### Search over pressure for a target volume per atom in Si (I-43m)

The question is at which pressure the volume per atom of Si (I-43m) reaches 22.349 Å³, within 0.030 Å³. Calculations with PBE in GPAW 26.7.0 answer it. Runs are available only at 0, 0.5, 1, 1.5 and 2 GPa.

The first setting is 0 GPa. It gives 22.501 Å³.
The last result was too high. The next setting was chosen on the side indicated by a known effect. That effect is that pressure lowers the volume per atom. With 1 GPa, the value is 22.227 Å³.
A linear estimate from the last two runs puts the target near 0.55 GPa. The closest setting is 0.5 GPa, which gives 22.362 Å³.
The target of 22.349 Å³ is reached within the tolerance. The search ends here after three runs.

Below is a table of all runs from this description, listed in order of execution.

| pressure (GPa) | volume per atom (Å³) |
|---|---|
| 0 | 22.501 |
| 1 | 22.227 |
| 0.5 | 22.362 |